The question was at which strain along [1-100] under uniaxial stress the transverse strain of Ru4Si3Ge (R3) reached 0.75 %, within 0.07 %. We answered it with r2SCAN calculations in the unnamed plane-wave code. Runs were possible only at -2.4, -1.2, +1.2 and +2.4 %.

The search began at +2.4 %, which gave −0.64 %. So far the result was too low. It is known that a crystal that is stretched in one direction usually shrinks across it. That pointed to −1.2 % as the next setting. The run gave 0.34 %. We drew a straight line through the last two results. It hit the target near −2.7 %. We ran the closest setting, −2.4 %, and got 0.70 %. This was within the tolerance. The search stopped.

The table shows each run in turn, from the first to the last.

```
strain (%),transverse strain (%)
2.4,-0.64
-1.2,0.34
-2.4,0.70
```